## A search among crystals of space group Amm2 for a given minimum direct gap

To find a crystal among 14 crystals of space group Amm2 whose minimum direct gap equals 0.66 eV within 0.10 eV, we calculated the minimum direct gap candidate by candidate using r2SCAN in GPAW 26.7.0. Values of the volume per atom for all candidates are available from earlier calculations and are listed below.

| candidate | volume per atom (Å³) |
|---|---|
| KNbO3 | 13.0 |
| CaHf2SnO6 | 14.1 |
| Si7Ge | 20.5 |
| Si7Sn | 21.8 |
| CsSnIBr2 | 42.2 |
| VIn2PO8 | 12.8 |
| TiSnO3 | 12.7 |
| Hf3TiO8 | 10.8 |
| SrCa3Zn2As4 | 29.2 |
| ScPb2BiO6 | 14.5 |
| BaZr2PbO6 | 14.7 |
| ZnCd3TeSe2S | 27.7 |
| Zn3CdO4 | 13.4 |
| AlB3As4 | 16.1 |

Earlier results for crystals of space group Amm2 link a larger volume per atom to a smaller minimum direct gap in most cases, and this tendency served as a guide in choosing among them.

The initial calculation, for BaZr2PbO6, gives 4.35 eV. As the value lies above the target, the search continued with SrCa3Zn2As4, which has a larger volume per atom of 29.2 Å³ and gives 0.69 eV. This candidate is accordingly the crystal in question, which brought the search to an end.